## Selecting one of the crystals that contain barium by its band gap

Among 11 crystals that contain barium, we look for one with a band gap of 2.99 eV ± 0.10 eV. Candidates are calculated one by one with PBE in SIESTA. Each candidate's formation energy is already available from earlier calculations, as shown here.

| candidate | formation energy (eV/atom) |
|---|---|
| Ba2LaSbO6 (R-3) | -2.5996 |
| BaSrZr2O6 (P4/mmm) | -3.4033 |
| Ba2LaTaO6 (Amm2) | -3.0858 |
| BaSnSO2 (P4/mmm) | -1.7031 |
| BaSr2Nb3O9 (P4/mmm) | -3.0360 |
| Ba2LaNbS6 (C2/m) | -1.8695 |
| BaGaNi2Si (I4mm) | -0.4261 |
| BaCaZr2O6 (Pm) | -3.3456 |
| BaMgSeO (Pm) | -2.0989 |
| Ba2AgIO6 (Fm-3m) | -1.3884 |
| Cs8BaPbBr12 (R-3) | -2.0367 |

Among crystals that contain barium, a higher formation energy has mostly gone with a smaller band gap in earlier results, and the search uses this.

The first calculation, for BaGaNi2Si, gives a band gap of 0.00 eV. This is too low, so the next candidate has a lower formation energy: BaMgSeO, at -2.0989 eV/atom. It gives 1.95 eV. A straight line through the last two results puts the target at a formation energy of about -2.9911 eV/atom. Of the remaining candidates, BaSr2Nb3O9 comes nearest (-3.0360 eV/atom) and gives 0.00 eV. The rule of thumb fails for BaSr2Nb3O9, whose result is further from the target. Since the formation energy does not tell the whole story, the search continues. Since the value falls short of the target, we pick BaSrZr2O6, with a lower formation energy of -3.4033 eV/atom. Its result is 3.12 eV. Drawing a straight line through the last two points gives a formation energy of about -3.3880 eV/atom for the target. BaCaZr2O6, with -3.3456 eV/atom, is the nearest remaining candidate and gives 3.03 eV. The result meets the target, so this crystal ends the search.